**A hunt through crystals of the CsCl type for a target density**

Here the goal is a density of 16.68 g/cm³, to within 0.40 g/cm³, and the candidates are 13 crystals of the CsCl type. Using PBEsol in CP2K, we calculate them one at a time.

Here is the known mean atomic mass for each candidate:

```
candidate  mean atomic mass (u)
TiCd                      80.14
LaIn                     126.86
LiPd                      56.68
ZnPd                      85.90
NiSn                      88.70
CoSi                      43.51
HfMo                     137.22
ScIr                     118.59
ZnNi                      62.04
LuZn                     120.17
CoPt                     127.01
WMo                      139.90
HfW                      181.17
```

For crystals of the CsCl type, earlier results show that mean atomic mass and density tend to rise together: a higher mean atomic mass mostly means a higher density. We use this to pick the next candidate.

1. We start with TiCd, which comes out at 7.30 g/cm³.
2. Since the value falls short, we look for a higher mean atomic mass and choose HfW, with 181.17 u. Its result is 16.77 g/cm³.

With this result, the search is over: this is the crystal we wanted, found after two runs.